## Matching a required density within a set of crystals that contain sulfur

Which of 12 crystals that contain sulfur reaches a density of 5.1 g/cm³ within 0.1 g/cm³? I address this with PBEsol calculations in Quantum ESPRESSO, one candidate after another. Below, the candidates are listed with their mean atomic mass, which is already known.

```
candidate	structure	mean atomic mass (u)
Li2ZrNiS4	P2/m	36.50
Ge2TeS	Cm	76.23
ZnAlInTe2S2	C2	75.21
ZnCdSeS	R3m	72.21
Ti2TaVS8	Cmm2	48.68
Sn2Se3S	R-3m	84.40
KPH2SO3	Cm	19.02
NbVS4	I-4m2	45.35
IrS2	Pa-3	85.45
MgPbSeS	P3m1	85.63
BaS	P6_3/mmc	84.70
BaFe2S2O	Pmmn	54.86
```

I guide the selection by a trend seen in earlier results for crystals that contain sulfur: a higher mean atomic mass mostly comes with a higher density.

1. I start with Sn2Se3S, whose density comes out as 5.5 g/cm³.
2. The result exceeds the target. I therefore choose Ge2TeS, whose mean atomic mass is lower at 76.23 u, and obtain 5.6 g/cm³.
3. The value for Ge2TeS runs against the expected trend, so I cannot rely on the mean atomic mass alone. Since the value is too high, the next candidate should have a lower mean atomic mass. I take ZnCdSeS (72.21 u), which yields 5.1 g/cm³.

I therefore take this crystal as the one I was looking for, since its result meets the target within the tolerance. In total I made three runs.